Looking through crystals that contain silicon for a given formation energy

Using PBEsol in VASP 6.6.1, we calculate the formation energy of 8 crystals that contain silicon one at a time until one comes to 0.265 eV/atom, within 0.030 eV/atom.

The table below gives the mean nearest-neighbour distance for each candidate, as obtained in earlier calculations.

```
candidate,mean nearest-neighbour distance (Å)
GaNi6Si2 (P-62m),2.35
PtWSi (half-Heusler),2.55
HfTaNb2Si8 (Imm2),2.52
BeAg2SiS4 (P1),2.19
Au2HgSiTe3S (Cm),2.45
CoPtSi2 (P4/mmm),2.47
HfSi2Ge3 (P3m1),2.44
TiSiO4 (P2_1/c),1.80
```

Earlier results for crystals that contain silicon show that those with a larger mean nearest-neighbour distance mostly have a higher formation energy, and we use this to guide the choice.

Our first choice is HfTaNb2Si8. Its formation energy is -0.497 eV/atom. The value is too low. PtWSi has a larger mean nearest-neighbour distance, namely 2.55 Å, so it comes next, giving 0.271 eV/atom. Its value matches the target of 0.265 eV/atom within the tolerance, so this is the crystal the search was meant to find.